**A search among films with (11-20) faces that contain yttrium for a chosen surface energy**

Goal: a surface energy of 0.480 J/m², to within 0.060 J/m². The candidates are 13 films with (11-20) faces that contain yttrium. SevenNet-0 calculations in SevenNet are run for one at a time. Below is the mean nearest-neighbour distance of each candidate, taken from earlier calculations.

```
candidate	crystal structure	film	mean nearest-neighbour distance (Å)
LuYO3(11-20)	P3m1	7.2 Å	2.15
LaYO3(11-20)	P3m1	5.7 Å	2.23
LaY3O6(11-20)	P3m1	5.6 Å	2.20
LaY(11-20)	P3m1	5.5 Å	3.36
Y2ScAlN4(11-20)	R-3m	4.9 Å	2.15
YCuO2(11-20)	R-3m	5.3 Å	1.91
LiYGa4(11-20)	P-6m2	8.7 Å	2.70
YAl2Si2(11-20)	P-3m1	4.2 Å	2.60
YAlO3(11-20)	R-3c	10.5 Å	1.95
Y2Te2O(11-20)	P-6m2	4.0 Å	2.60
YGa2(11-20)	P6/mmm	12.7 Å	2.69
La2LuYO6(11-20)	P3m1	3.8 Å	2.16
YScAlN3(11-20)	P3m1	4.8 Å	2.06
```

A rule from earlier results applies to films with (11-20) faces that contain yttrium. Those with a larger mean nearest-neighbour distance mostly have a lower surface energy. So the mean nearest-neighbour distance guides the choice. The first candidate is YAl2Si2(11-20). Its surface energy comes out at 0.956 J/m². That is too high. So a crystal with a larger mean nearest-neighbour distance comes next: LiYGa4(11-20), whose mean nearest-neighbour distance is 2.70 Å. It gives 0.774 J/m². Above target, so the search turns to a larger mean nearest-neighbour distance. LaY(11-20) has 3.36 Å and gives 0.477 J/m². It meets the tolerance. This crystal is the answer, found after three runs.